# Search for the biaxial strain in the (100) plane at which Al2Ga2SnO8 (C2/m) reaches a set minimum direct gap

I want to find the biaxial strain in the (100) plane at which Al2Ga2SnO8 (C2/m) has a minimum direct gap of 3.46 eV, within 0.02 eV. For this, I run r2SCAN+D3(BJ) calculations in the unnamed plane-wave code. For the structures, I used those obtained earlier by relaxation with r2SCAN. I can run the calculations only at the following settings: -1, 0, +1 and +2 %.

Run 1 is at 0 %. It gives 3.75 eV. The value is too high, but I do not yet know the direction. At +1 %, I obtain 3.61 eV.

From a straight line through the last two results, I expect the target near +2.1 %. At +2 %, the nearest setting I can use, the result is 3.46 eV. This is close enough to 3.46 eV, so no further run is needed.

The following table records each of the runs above, in the order in which they were made.

```
strain (%)  minimum direct gap (eV)
0                              3.75
1                              3.61
2                              3.46
```